The pressure is varied until the lattice parameter a of ScAgSe2 (P-3m1) lies within 0.0020 Å of 3.8551 Å. The lattice parameter a is obtained with PBEsol in VASP. Only the settings 0, 1, 2 and 3 GPa are available for calculation.

At 2 GPa, the first run yields 3.8226 Å. The search has so far given a value that is too low. We used the fact that pressure usually shortens the lattice parameters to choose the next setting. That setting is 1 GPa. The result is 3.8389 Å.

A linear estimate from the last two runs places the target near 0.0 GPa. The run at 0 GPa, the nearest available setting, gives 3.8562 Å. At 0 GPa, the result of 3.8562 Å meets the target. This required three runs.